Using strain along [0001] under uniaxial stress to steer GaIn3Sb4 (R3m) toward a chosen mean nearest-neighbour distance

Target: a mean nearest-neighbour distance of 2.7711 Å for GaIn3Sb4 (R3m), with a tolerance of 0.0008 Å. The setting to vary is the strain along [0001] under uniaxial stress, and the calculations use PET-MAD-S 1.6 in UPET. Only the settings 0, +0.75, +1.5 and +2.25 % are available, so the search is limited to these values.

We start at 0 % and get 2.7685 Å. Because stretching a crystal usually moves its atoms apart and the current value is too low, the next setting to try is +0.75 %. This yields 2.7725 Å. No setting meets the tolerance. The target 2.7711 Å falls between 0 % and +0.75 %, two neighbouring settings, and the closer of the two is +0.75 % at 2.7725 Å. Interpolating linearly between them gives about +0.49 %.